Which biaxial strain in the (0001) plane gives the band gap we want for ScInO3 (R32)

This search looks for the biaxial strain in the (0001) plane at which the band gap of ScInO3 (R32) hits 3.15 eV to within 0.02 eV, using revPBE as implemented in SIESTA 5.4.2. The atomic positions and cell shapes used here were obtained earlier with r2SCAN. Calculations can be done at -1, 0, +1 and +2 %, and at no other setting.

We start at 0 % and get 3.03 eV. Below target. To learn which way the value moves, we run at −1 % as well and obtain 3.14 eV. This is close enough to the target of 3.15 eV, and the search stops after two runs.